**Adjusting strain along [110] under uniaxial stress to reach a target density in WO3 (P4/ncc)**

This section reports on a search for the strain along [110] under uniaxial stress at which WO3 (P4/ncc) attains a density of 6.83 g/cm³, with a tolerance of 0.02 g/cm³. All runs use PET-OMAD-S in UPET. Runs are possible at -3, -1.5, 0, +1.5 and +3 % and at no other settings.

The initial run was made at −1.5 % and produced 7.18 g/cm³. Because stretching a crystal usually lowers its density, a value that is too high indicates which side of the range to pursue. The run at 0 % was chosen on that basis and yields 7.04 g/cm³.

As the last step did not go far enough, though in the right direction, the next setting was +1.5 %. It produced 6.92 g/cm³. A straight line through the last two runs reaches the target at about +2.6 %. The nearest available setting is +3 %, which gave 6.83 g/cm³. This lies within the tolerance of the target, and the search is concluded after four runs.